At what pressure does Sc2AlGaO6 (Cm) reach a minimum direct gap of 3.18 eV, within 0.02 eV? To find out, I run calculations with PBEsol in the unnamed plane-wave code. The calculations can be set up at 0, 4, 8 and 12 GPa, and at no other settings.

At 0 GPa the result is 2.87 eV. Only one direction is open now. The first run used the setting at the edge of the range and fell short, so the next run uses 4 GPa. Its result is 2.95 eV. From the last two runs, a linear estimate gives 15.5 GPa. The closest setting available is 12 GPa, and it gives 3.18 eV. That is close enough to the target of 3.18 eV, and the search stops after three runs.

For reference, here are all of these runs in the order they were carried out.

<table>
<tr><th>pressure (GPa)</th><th>minimum direct gap (eV)</th></tr>
<tr><td>0</td><td>2.87</td></tr>
<tr><td>4</td><td>2.95</td></tr>
<tr><td>12</td><td>3.18</td></tr>
</table>